Screening films with (010) faces by surface energy

The question is which of 14 films with (010) faces has a surface energy of 0.570 J/m², within 0.090 J/m². The surface energy is calculated with LDA in CP2K, one candidate at a time. Previously calculated values of the mean nearest-neighbour distance are shown below. Each row is one candidate.

| candidate | crystal structure | film | mean nearest-neighbour distance (Å) |
|---|---|---|---|
| ScTiN2(010) | Pmmn | 8.8 Å | 2.0681 |
| TiMo(010) | Cmmm | 11.6 Å | 2.6056 |
| Ge2SnN4(010) | P2_1/m | 4.8 Å | 1.8006 |
| Mo2C(010) | Pbcn | 9.0 Å | 2.0582 |
| BiSbTe2S(010) | Pm | 6.3 Å | 2.7143 |
| Sc2InN3(010) | Immm | 6.8 Å | 2.1994 |
| TiSi(010) | Cmmm | 10.3 Å | 2.5968 |
| SnSiO4(010) | Cmmm | 12.9 Å | 1.8310 |
| Ge2TeS(010) | Cm | 10.0 Å | 2.4865 |
| MgZn2CdO4(010) | Amm2 | 7.9 Å | 1.9016 |
| Sn3Te2Se(010) | C2/m | 6.6 Å | 2.9598 |
| La3Pb7(010) | Cmmm | 13.0 Å | 3.2973 |
| AlGa2As3(010) | Imm2 | 6.0 Å | 2.4265 |
| VCrAs2(010) | Pmc2_1 | 12.3 Å | 2.3425 |

The choice of candidate relies on earlier results for films with (010) faces. In those results, the surface energy is mostly lower where the mean nearest-neighbour distance is larger. The first crystal tried is Ge2SnN4(010), with a surface energy of 2.207 J/m². The result is above the target. The next candidate should have a larger mean nearest-neighbour distance. That is TiSi(010), at 2.5968 Å, which gives 1.508 J/m². This is too high. So a crystal with a larger mean nearest-neighbour distance is next: Sn3Te2Se(010), with 2.9598 Å. It gives 0.577 J/m². This matches the target of 0.570 J/m² within the tolerance. The search ends with this crystal.